Which of the crystals of three elements has the Debye temperature we want

Among 11 crystals of three elements, which one has a Debye temperature of 283 K, within 20 K? We calculate the Debye temperature one candidate at a time with PBEsol in the unnamed plane-wave code. From earlier calculations we already know the mean nearest-neighbour distance of each candidate, which is listed here:

| candidate | mean nearest-neighbour distance (Å) |
|---|---|
| ZrTiGe (P-62m) | 2.6745 |
| CoPtSi (half-Heusler) | 2.3598 |
| VWSi4 (P4/mmm) | 2.5401 |
| Si5SnN8 (Pm) | 1.7528 |
| Ge5SnN8 (I-4) | 1.8568 |
| InAgSe2 (P-4m2) | 2.6020 |
| La3MgO (Pm-3m) | 2.7313 |
| Cr2Pd3Pt5 (Pm) | 2.6998 |
| Ga2InAs3 (P6_3mc) | 2.4823 |
| CdRe3Ge2 (P6/mmm) | 2.6184 |
| CoNiPt4 (P4/nmm) | 2.5959 |

For crystals of three elements, earlier results show that the mean nearest-neighbour distance and the Debye temperature mostly move in opposite directions, with a larger mean nearest-neighbour distance going along with a lower Debye temperature, and that guides the search.

Beginning with CoNiPt4, we get a Debye temperature of 336 K. The result is too high, so a crystal with a larger mean nearest-neighbour distance comes next: Cr2Pd3Pt5, with a mean nearest-neighbour distance of 2.6998 Å. It gives 319 K. We're above the target, so we pick La3MgO, whose mean nearest-neighbour distance of 2.7313 Å is larger. That gives 270 K. That settles it: this crystal is the one we were looking for.